## Screening crystals that contain lithium for a given maximum zone-centre phonon frequency without LO shift

Using VASP with LDA, we calculate the maximum zone-centre phonon frequency without LO shift of one candidate at a time until one of the 10 crystals that contain lithium comes within 30.0 cm⁻¹ of 794.5 cm⁻¹. From earlier calculations we already know the mean nearest-neighbour distance of every candidate. These values are collected in the following table.

| candidate | structure | mean nearest-neighbour distance (Å) |
|---|---|---|
| Li3Au | Fm-3m | 2.64 |
| Ba2LiLaTi4O12 | I4/mmm | 2.09 |
| Li2SiO3 | Cmc2_1 | 1.71 |
| LiZnAs | half-Heusler | 2.52 |
| LiGa2Ir | Heusler | 2.58 |
| LiTaO2 | P6_3/mmc | 2.09 |
| Li2As2C | I4/mmm | 2.11 |
| Li6CdCl8 | Fm-3m | 2.52 |
| LiBSe2 | P3m1 | 2.08 |
| Li3OF | Pm-3m | 1.95 |

Among crystals that contain lithium, a larger mean nearest-neighbour distance has mostly gone with a lower maximum zone-centre phonon frequency without LO shift in earlier results. This tells us where to look first. The first candidate is Li2SiO3, and its maximum zone-centre phonon frequency without LO shift comes out as 1031.3 cm⁻¹. Since we are above the target, we move to a larger mean nearest-neighbour distance. The candidate is Li3OF (1.95 Å), and it gives 812.6 cm⁻¹. This result agrees with 794.5 cm⁻¹ within the tolerance, and the search ends with this crystal after two runs.